Which pressure brings the volume per atom of Li2PdI6 (I4/mmm) to a set value?

Which pressure gives Li2PdI6 (I4/mmm) a volume per atom of 34.7 Å³, to within 0.1 Å³? Runs with PBE in GPAW 26.7.0 settle the question. You can run the calculation only at 0, 0.5, 1 and 1.5 GPa.

At 0.5 GPa, the first calculation yields 35.5 Å³. So far the result is too high. We know that pressure lowers the volume per atom. This tells us which side to search, and the next run uses 1 GPa, which gives 34.6 Å³. That meets the target within the tolerance. The search ends here, after two runs.